**On the choice of pressure that gives CuAg2Sn (P3m1) a desired lattice parameter c**

The question here is at which pressure the lattice parameter c of CuAg2Sn (P3m1) reaches 8.8780 Å, within 0.0100 Å, and calculations with PET-OMat-S in UPET 0.3.1 are used to answer it. At our disposal are runs at the settings 0, 2.5, 5 and 10 GPa and at no others, and it is within this set that the answer has to be found.

The search opens with a run at 0 GPa, which gives 8.9359 Å. It is known that pressure usually shortens the lattice parameters. With the current value too high, this fixes the side on which the search must continue, and the run with 2.5 GPa returned 8.8805 Å. With this value inside the tolerance, the search comes to an end.